# Search over pressure for a target volume per atom in AlGa2B3N6 (R3)

The aim is to determine the pressure for which AlGa2B3N6 (R3) attains a volume per atom of 10.51 Å³, within a tolerance of 0.07 Å³. The calculations are carried out in VASP 6.6.1 with rev-vdW-DF2. Calculations are available only at the following settings: 0, 1.5, 3 and 6 GPa.

Starting at 6 GPa, the value obtained is 9.94 Å³. So far the result is too low. It is known that pressure lowers the volume per atom. The search therefore moves to 3 GPa, which yields 10.55 Å³. The result is within the tolerance, so no further run is needed. In total, two runs were made. An interpolation between the calculated points places the exact value of 10.51 Å³ at roughly 3.20 GPa.